The task is to identify, among 13 crystals that contain silicon, a crystal whose bulk modulus equals 247.9 GPa within 4.0 GPa. Calculations are performed with PET-OMat-S in UPET for one candidate at a time.

The following table lists the volume per atom of each candidate, as known from earlier calculations.

| candidate | structure | volume per atom (Å³) |
|---|---|---|
| Hf2TiSi6 | C222 | 15.62 |
| SiSn3 | P-4m2 | 32.20 |
| Si3C5 | P-43m | 9.28 |
| TiNi6SiGe5 | P-6m2 | 13.10 |
| TiSi4C5 | I-4m2 | 11.05 |
| SiC | NiAs type | 8.48 |
| Ni3RuSi8 | Cmmm | 13.80 |
| MgCo6Si4Ge2 | P3m1 | 12.33 |
| ZrTi3Si4 | Pm | 15.70 |
| Hf2CoRu3Si4 | C222 | 15.03 |
| ZrNbSi2 | P2_1/m | 16.58 |
| VSi2BiO8 | I-4m2 | 11.37 |
| CoPt3SiGe3 | Pm | 15.54 |

Among crystals that contain silicon, a larger volume per atom has in earlier results mostly gone together with a lower bulk modulus. The search uses this to decide which candidate to try.

The calculation for VSi2BiO8, the first candidate, yields 156.4 GPa. Since the result lies below the target, we turn to a crystal with a smaller volume per atom, namely SiC at 8.48 Å³. It gives 249.0 GPa. This lies within the tolerance around the target of 247.9 GPa, so this crystal is the one sought, found after two runs.